This search covers 13 crystals of space group P4/mmm that contain oxygen and targets a Debye temperature of 644.83 K within 20.00 K. The Debye temperature is calculated for each candidate in turn, with PBEsol in Quantum ESPRESSO.

For each candidate, the mean nearest-neighbour distance is already known from earlier calculations:

| candidate | mean nearest-neighbour distance (Å) |
|---|---|
| SrTiAl2O6 | 1.9610 |
| Sr2SO | 2.8132 |
| K2TaNbO6 | 2.1564 |
| RbK2AuO | 2.8344 |
| KLaTi2O6 | 2.0905 |
| Li6BrClO2 | 2.0952 |
| LiNiO2 | 1.8957 |
| Ca2SO | 2.6394 |
| BaHf2PbO6 | 2.2333 |
| Ba2TaAlO6 | 2.1296 |
| SrZrAl2O6 | 1.9749 |
| SrAgO2 | 2.2333 |
| SrMgO2 | 2.3899 |

In earlier results for crystals of space group P4/mmm that contain oxygen, candidates with a larger mean nearest-neighbour distance were mostly those with a lower Debye temperature. This informs which one we try next.

RbK2AuO comes first, and its Debye temperature is 179.43 K.

The value is too low, and SrZrAl2O6, having a smaller mean nearest-neighbour distance of 1.9749 Å, is therefore examined. It gives 779.65 K.

A linear estimate from the last two points suggests a mean nearest-neighbour distance near 2.1680 Å. Of those left, K2TaNbO6, at 2.1564 Å, comes closest and yields 651.45 K.

This crystal is the one we were looking for, and the search ends here after three runs.